Search for FeI2 (CdI2 type): at what biaxial strain in the (0001) plane is the density equal to 5.965 g/cm³, within 0.020 g/cm³? Each run is a rev-vdW-DF2 calculation in VASP. Runs are available only at -4.5, -3, -1.5 and 0 %.

At 0 %, the first run gives 5.717 g/cm³.

Current value: too low. It is known that stretching a crystal usually lowers its density. That points to -3 %, which gives 5.966 g/cm³.

This meets the target of 5.965 g/cm³. No further runs.